Working out the biaxial strain in the (100) plane needed for a given mean nearest-neighbour distance in TiTaSi4 (P2_1/m)

We wanted to find the biaxial strain in the (100) plane at which TiTaSi4 (P2_1/m) had a mean nearest-neighbour distance of 2.5107 Å, give or take 0.0020 Å. For that we ran PBE in CP2K. Only the settings -0.5, 0, +0.5 and +1 % are admissible for the calculations.

We started at 0 % and got 2.5141 Å.

At this point the value was too high. We knew that stretching a crystal usually moves its atoms apart, so we moved to -0.5 %, which gave 2.5049 Å.

We ran out of settings without a match. The neighbouring settings -0.5 % and 0 % bracketed 2.5107 Å, yet both results missed the tolerance. Of the two, 0 % came closest, at 2.5141 Å. Drawing a straight line between them put the target at roughly -0.18 %.